## Finding the biaxial strain in the (100) plane that gives Ta2O5 (Pmmn) a target density

The aim was a density of 7.69 g/cm³ for Ta2O5 (Pmmn), to within 0.01 g/cm³, by adjusting the biaxial strain in the (100) plane. The calculations used PBEsol in the unnamed code. Runs are possible at -1.6, -0.8, 0, +0.8 and +1.6 % and at no other settings.

At 0 %, the calculation gives 7.61 g/cm³.

Because stretching a crystal usually lowers its density, and the current value is too low, the appropriate next step is −1.6 %. The run there gives 7.76 g/cm³.

A straight line through the last two runs reaches the target at about −0.85 %. The nearest available setting is −0.8 %, which gave 7.68 g/cm³.

This meets the target within the tolerance. The search is complete after three runs.